### Finding the biaxial strain in the (001) plane that gives ZrHfSi2Ge4O16 (C2/m) a target band gap

Which biaxial strain in the (001) plane brings the band gap of ZrHfSi2Ge4O16 (C2/m) to 1.714 eV, give or take 0.010 eV? The answer comes from PBE calculations in CP2K. The geometries come from an earlier relaxation with PBEsol. The data set covers -2.25, -1.5, -0.75 and 0 % and no intermediate settings.

The first run, at -2.25 %, gives 1.866 eV.

A first run at the edge of the range gave a value that was too high. Because settings remain on one side only, -1.5 % is tried next. It gives 1.796 eV.

By a linear estimate from the last two runs, the target lies at about -0.62 %. Running at -0.75 %, the nearest available setting, gives 1.736 eV.

That step moved in the right direction without reaching the target. A run at 0 %, further on, gives 1.683 eV.

Neither -0.75 % nor 0 % gives a result within the tolerance, even though these neighbouring settings enclose the target of 1.714 eV. The better of the two is -0.75 %, at 1.736 eV. A linear estimate between them puts the target at about -0.44 %.